Among 9 crystals of space group R3m that contain silver, I'm looking for one whose product of resistivity and mean free path comes to 7.5 ×10⁻¹⁶ Ω m², within 0.1 ×10⁻¹⁶ Ω m². Method: PBE in VASP, one candidate per run. We already have the volume per atom for all candidates from earlier calculations:

```
candidate  volume per atom (Å³)
Al3NiAg                    15.4
Al2NiAg                    15.1
Ti2Cu2Ag                   15.3
Al2Cu2Ag                   14.7
Co2Cu2Ag                   12.9
Al3CuAg                    15.7
TiAl2Ag                    16.8
Al3CoAg                    15.3
AlCu3Ag                    14.0
```

The choice leans on earlier results for crystals of space group R3m that contain silver, where a larger volume per atom has mostly meant a larger product of resistivity and mean free path.

Al2NiAg goes first and comes out at 9.6 ×10⁻¹⁶ Ω m². Too high. Going to a smaller volume per atom, I picked AlCu3Ag (14.0 Å³), which gives 9.7 ×10⁻¹⁶ Ω m². Against the rule of thumb, AlCu3Ag moved away from the target. Volume per atom is a guide, not the whole story. Since the value exceeds the target, the next candidate is Co2Cu2Ag, whose volume per atom is smaller at 12.9 Å³. Its result is 7.5 ×10⁻¹⁶ Ω m². This crystal fits the target of 7.5 ×10⁻¹⁶ Ω m². The search ends here.